Runs with PET-OMAD-S in UPET are used to locate the shear strain between [11-20] and [0001] at which the mean nearest-neighbour distance of WN (WC type) equals 2.147 Å, within 0.003 Å. The calculations can be done at 0, +1.8, +3.6 and +5.4 % and at no other settings.

Starting at 0 %, the result is 2.184 Å.
The starting setting was the end of the available range, and its value was too high. The search can move in one direction only. Next: +1.8 %, giving 2.170 Å.
Straight-line estimate: +4.8 %. Next run at the nearest available setting, +5.4 %. Result 2.140 Å.
Between +1.8 % and +5.4 %: next setting +3.6 %, result 2.155 Å.
The target 2.147 Å falls between the results of the neighbouring settings +3.6 % and +5.4 %. Neither is within tolerance. Best available: +5.4 %, 2.140 Å. By linear interpolation the target would be reached near +4.6 %.